Calculations with PET-OMat-S in UPET 0.3.1 are used to determine the biaxial strain in the (001) plane at which the mean nearest-neighbour distance of ZrTi2NiSi4 (Pm) comes to 2.4253 Å, within a tolerance of 0.0020 Å. In answering it, we can draw only on calculations at -3.6, -2.4, -1.2 and 0 %, the settings at which runs are possible.

The first run, at -2.4 %, gives 2.3973 Å. The result up to this point is too low. It is known that stretching a crystal usually moves its atoms apart, so the setting has to be shifted accordingly, and with 0 % the calculation gives 2.4256 Å. The result is close enough to the target value of 2.4253 Å to fall within the tolerance, and the search is complete after two runs. By interpolating between the results, we estimate that 2.4253 Å exactly would correspond to about -0.03 %.